The question is this. At which thickness of a film with (10-10) faces does the electron affinity of CdSe (wurtzite) reach 4.18 eV, within 0.04 eV? Calculations with HSE06@PBE in GPAW will answer it. A prior relaxation with r2SCAN provided the crystal structures. Calculations are available only at the following settings: 3.7, 7.5, 11.2 and 14.9 Å.

The search starts at 3.7 Å, which gives 3.65 eV. The value from the first run is too low. That run used the outermost setting, so nothing lies further in that direction. We therefore turn to 11.2 Å, and obtain 4.34 eV. The results at 3.7 Å and 11.2 Å bracket the target. We choose 7.5 Å, which lies between them. The value is 4.16 eV. The result is close enough to 4.18 eV. The search is complete after three runs.

For reference, the runs are listed below in the order in which they were made.

```
thickness (Å),electron affinity (eV)
3.7,3.65
11.2,4.34
7.5,4.16
```